The workflow varies the pressure for TiTaVGe3 (Imm2). It stops when the calculated mean nearest-neighbour distance is within 0.004 Å of 2.464 Å. All runs use PBEsol in GPAW. Runs are possible only at the following settings: 0, 5, 10 and 15 GPa.

The starting setting is 0 GPa. The calculated value there is 2.518 Å.

The current value is too high. It is known that pressure usually brings the atoms closer together. The search therefore moves to 10 GPa, which gives 2.464 Å. The target of 2.464 Å is reached within the tolerance. The search stops after two runs.